To find the share of Nb replaced by W at which Nb (bcc) has a Young's modulus of 17.55 GPa (within 10.00 GPa), I ran PET-MAD-S 1.6 calculations in UPET. Only 0, 25, 50, 75 and 100 % are available as settings for the runs.

The first run, at 100 %, gives 319.90 GPa.

The opening run was at the limit of the settings and gave too high a value. All other settings are therefore on the same side, and 50 % came next. It returned 154.20 GPa.

The straight line through the two most recent points crosses the target at about 9 %. Running at 0 %, the nearest option, gives 23.01 GPa.

The value is acceptably close to 17.55 GPa, so no further runs are needed.